We seek the biaxial strain in the (100) plane for which the volume per atom of GeSn (Imm2) equals 29.1 Å³ within 0.1 Å³. The calculations are done with PBEsol using VASP. Calculations could be carried out at -1.2, 0, +1.2 and +2.4 % and at no other settings.

Run one is at 0 %, with a result of 28.6 Å³.
The value obtained so far is too low. Since stretching a crystal usually gives it more volume, the search moves to +1.2 %. This run gives 29.0 Å³.
The result is within the tolerance. No further runs are needed.